# Finding the biaxial strain in the (100) plane that sets the maximum zone-centre phonon frequency without LO shift of Mg2VGaP4 (I-4)

Worked exercise: using PET-OMAD-S in UPET, determine the biaxial strain in the (100) plane for which the maximum zone-centre phonon frequency without LO shift of Mg2VGaP4 (I-4) equals 415.4 cm⁻¹ to within 0.7 cm⁻¹. Runs are available at -1, 0, +1 and +2 % only, so the answer must be sought among these settings.

We begin at +2 % and obtain 413.2 cm⁻¹. With the first run made at a limit of the range and its value too low, settings on only one side are left for consideration. 0 % is selected next. The result is 420.7 cm⁻¹.

From a linear estimate, about +1.4 % should hit the target. The closest available setting is +1 %, and its result is 416.7 cm⁻¹. The search therefore ends without a setting that satisfies the tolerance. Settings +1 % and +2 % are neighbours and their results bracket 415.4 cm⁻¹, yet both miss it by too much. The best we can offer is +1 %, with 416.7 cm⁻¹, and a linear estimate puts the target at about +1.4 %.